How to set the strain along [001] under uniaxial stress so that TiSi (Pnma) reaches a chosen mean nearest-neighbour distance

To find the strain along [001] under uniaxial stress that brings the mean nearest-neighbour distance of TiSi (Pnma) to 2.4964 Å (within 0.0003 Å), I ran a series of PBE calculations with Quantum ESPRESSO 7.5. The settings available are 0, +1, +2 and +3 %. No other values can be run.

Starting at 0 %, the run gives 2.4867 Å. The value so far is too low. Since stretching a crystal usually moves its atoms apart, the next setting to try is +2 %, and that gives 2.4972 Å.

With the target bracketed by 0 % and +2 %, the next step is +1 %, which gives 2.4959 Å. Between +1 % and +2 % the result passes through 2.4964 Å, yet both land outside the tolerance. There is no setting in between to try. Of the two, +1 % comes closer, giving 2.4959 Å. Interpolating linearly, the target would be reached at roughly +1.4 %.

Below is a summary of every calculation mentioned above, listed in the order it was done.

| strain (%) | mean nearest-neighbour distance (Å) |
|---|---|
| 0 | 2.4867 |
| 2 | 2.4972 |
| 1 | 2.4959 |